The effective hole mass of Si2N2O (Cmc2_1) depends on the strain along [100] under uniaxial stress. Using LDA in CP2K 2026.2, we search for the setting that brings it to 1.953 mₑ, within 0.020 mₑ. All structures were first relaxed with PBE, and the calculations were then performed on them. Runs are available at -1, 0, +1 and +2 % and at no other settings.

The first run, at 0 %, gives 2.121 mₑ. This is too high. Since a single run does not show in which direction to proceed, a second run is made at +1 %. It gives 1.997 mₑ. Since the previous step did not go far enough, the search continues at +2 %, with the result 1.897 mₑ. No available setting meets the tolerance. The target of 1.953 mₑ falls between the results for the neighbouring settings +1 % and +2 %, and the closest result is that of +1 %, namely 1.997 mₑ. Linear interpolation between the two places the target at about +1.4 %.

The following table records each of the preceding runs, arranged in the order in which they were made.

| strain (%) | hole mass (mₑ) |
|---|---|
| 0 | 2.121 |
| 1 | 1.997 |
| 2 | 1.897 |